### Looking through crystals of space group R-3m for a given effective electron mass

Using PBEsol in VASP 6.6.1, we calculate the effective electron mass of 11 crystals of space group R-3m one at a time until one comes to 0.11 mₑ, within 0.02 mₑ.

From earlier calculations, the minimum direct gap of each candidate is already known, and the table below lists these values.

| candidate | minimum direct gap (eV) |
|---|---|
| Hf5SiN8 | 1.17 |
| AlBN2 | 3.44 |
| SnCN2 | 1.42 |
| Mg2ZnCdSe4 | 0.67 |
| CsYSe2 | 2.37 |
| PtGeF6 | 2.08 |
| CdGeN2 | 0.95 |
| ScAl2GaN4 | 2.14 |
| RbBiS2 | 1.68 |
| MgPbSe2 | 0.82 |
| RbLaSe2 | 2.47 |

To choose the next candidate, we rely on a trend seen in earlier results for crystals of space group R-3m: a larger minimum direct gap mostly comes with a larger effective electron mass. ScAl2GaN4 goes first, with an effective electron mass of 0.46 mₑ. Too high, so we move to a smaller minimum direct gap and try CdGeN2 (0.95 eV). Its result is 0.11 mₑ. This is the crystal we were looking for, and the search ends here.